The question is which share of Se replaced by S brings the density of states near the Fermi level of PtSe2 (CdI2 type) to 0.228 states/eV per atom, within 0.006 states/eV per atom. Calculations with rev-vdW-DF2 in VASP answer it. The set of possible settings is limited to 0, 25, 50 and 75 %.

The first run, at 25 %, gives 0.258 states/eV per atom. The value is too high, and one run gives no direction. So the next run is at 50 %. It gives 0.225 states/eV per atom. The value falls inside the tolerance. The search took two runs in all.